The task is to find the biaxial strain in the (0001) plane at which WMoN2 (P-3m1) has a mean nearest-neighbour distance of 2.1588 Å, within 0.0006 Å. Calculations with PBEsol, run in Quantum ESPRESSO, provide the answer. The available runs cover -1, -0.5, 0, +0.5 and +1 % and nothing in between.

A first run at 0 % returns 2.1645 Å. The value so far is too high. Since stretching a crystal usually moves its atoms apart, the next setting to try is -1 %, which gives 2.1588 Å. This result falls inside the tolerance, and the search stops here.